Sought: the share of Hg replaced by Mg at which the maximum zone-centre vibration frequency of HgTe (zinc blende) reaches 239 cm⁻¹, within 4 cm⁻¹. This is answered by calculations with PBEsol in the unnamed code. The available settings are limited to 0, 25, 50, 75 and 100 %.

The first run is made at 50 %. Result: 252 cm⁻¹.

This is too high. With one run, the direction is not yet known, so a second run is made at 25 %, giving 241 cm⁻¹.

This is within the tolerance of the target, and the search ends.